**Crystals that contain carbon: a search by mean nearest-neighbour distance**

Among 12 crystals that contain carbon, which one has a mean nearest-neighbour distance of 2.16 Å, within 0.03 Å? Calculations with PET-OMat-S in UPET check one candidate at a time. Each candidate's mean atomic mass is known in advance. It is given below.

| candidate | structure | mean atomic mass (u) |
|---|---|---|
| SrScC4 | C2/m | 30.10 |
| Hf2MoC3 | P6_3mc | 81.49 |
| CrC2 | P6_422 | 25.34 |
| HfNbC2 | C2/c | 73.85 |
| Ti2PbCN2 | P3m1 | 57.16 |
| TaRuC2 | P4/mmm | 76.51 |
| ZrHfC2 | Fd-3m | 73.43 |
| Hf2CN | Imma | 95.75 |
| CsBC7 | Amm2 | 25.31 |
| VInC2 | R3m | 47.45 |
| KIn2PC | P4mm | 62.34 |
| Mo2C | CdI2 type | 67.97 |

For crystals that contain carbon, those with a higher mean atomic mass mostly have a larger mean nearest-neighbour distance. This guides the choice.

1. We begin with KIn2PC and get 2.52 Å.
2. That is too high. So a crystal with a lower mean atomic mass is next: SrScC4, with 30.10 u. It gives 1.69 Å.
3. A straight line through the last two results puts the target at a mean atomic mass of about 48.36 u. Of those left, VInC2 comes nearest, with 47.45 u. It gives 1.96 Å.
4. From the last two results, a straight line points to a mean atomic mass near 60.30 u. Ti2PbCN2 is nearest among the rest, at 57.16 u. It gives 2.15 Å.

The result meets 2.16 Å. This is the crystal we sought, found after four runs.